Fe2NiPt (P2/m): strain along [010] under uniaxial stress for a specified Fermi velocity

This search finds the strain along [010] under uniaxial stress for which Fe2NiPt (P2/m) reaches a Fermi velocity of 3.20 ×10⁵ m/s, with a tolerance of 0.02 ×10⁵ m/s. Runs use PBEsol in VASP. Crystal structures were relaxed beforehand with PBE. The answer must come from runs at -1.5, 0, +1.5 and +3 %, since these are the only settings that can be computed.

The search begins at 0 %, with a result of 3.07 ×10⁵ m/s. Below target, direction unknown. Next run at +3 %: 2.85 ×10⁵ m/s. From a straight line through the last two points, the target lies near -1.8 %. At -1.5 %, the nearest setting, the result is 3.19 ×10⁵ m/s. That meets the target within the tolerance. The search stops here after three runs.